# Pressure as a means of setting the volume per atom of TeBr2 (rutile)

Using VASP at the r2SCAN+D4 level, we search for the pressure at which TeBr2 (rutile) attains a volume per atom of 42.972 Å³, to within 0.400 Å³. Runs are available exclusively at 0, 1, 2 and 4 GPa, and no intermediate settings were examined.

A first run is performed at 4 GPa and gives 33.794 Å³. The result to date is too low. It is established that pressure lowers the volume per atom, so the search continues with 1 GPa, for which a value of 38.831 Å³ is obtained.

The direction of the last step was correct but its size too small. Continuing to 0 GPa gives 42.747 Å³. The target is reproduced within the tolerance, and the search terminates at this point.